The goal is the share of In replaced by Al at which MgIn4CdS8 (F-43m) has a lattice parameter a of 10.81 Å, to within 0.03 Å. Each run uses PBE in VASP. Only 0, 25, 50, 75 and 100 % are open to calculation.

At 100 %, the result is 10.30 Å.

The value from the first run is too low. That run used an extreme setting, so every remaining setting lies on one side. We try 75 % next and get 10.47 Å.

A linear estimate from the last two points gives about 25 %. We run the closest available setting, 25 %, and get 10.79 Å.

This meets the target, 10.81 Å, within the tolerance. The search took three runs.